The aim is to identify, among 14 films that contain silicon, one with a work function of 3.1 eV (within 0.1 eV), calculating candidates one after another with PBEsol in GPAW 26.7.0. Each candidate's mean nearest-neighbour distance has been obtained in earlier calculations. The values are summarised in the following table.

```
candidate        crystal structure                    film  mean nearest-neighbour distance (Å)
Ni3SiGe2(001)                    –  9 Å, Si at the surface                                2.291
Ti2Ga3Si3(100)                   –  8 Å, Si at the surface                                2.606
BaSi2(11-20)                 P-3m1                   8.1 Å                                2.733
BaAlSi(11-20)                P-6m2                   4.3 Å                                2.727
MoSiGe(010)                   Fdd2                   8.8 Å                                2.493
TiMoSi4(110)                  F222                   6.1 Å                                2.447
LaCu2Si2(100)               I4/mmm                   6.2 Å                                2.514
Si3GeC2(100)                 I-4m2                   8.1 Å                                1.955
Ti2NiIrSi2(100)             Pmn2_1                   7.4 Å                                2.367
SrSi2(100)                I4_1/amd                   4.4 Å                                2.559
CoSi2(110)                fluorite                  11.3 Å                                2.294
W3Si5Ge(010)                  Fmm2                  13.7 Å                                2.544
Ru2SiGe(001)                  P2_1                   9.5 Å                                2.398
SrAl2Si2(11-20)              P-3m1                   6.3 Å                                2.609
```

Earlier results for films that contain silicon show that those with a larger mean nearest-neighbour distance mostly have a smaller work function. This trend guided the choice of candidates.

1. The search opens with LaCu2Si2(100), whose work function comes out at 3.9 eV.
2. The value lies above the target. The search therefore moves to BaSi2(11-20), whose mean nearest-neighbour distance of 2.733 Å is larger, and obtains 3.2 eV.

Hence this crystal is the one being looked for, and no further candidates need to be examined.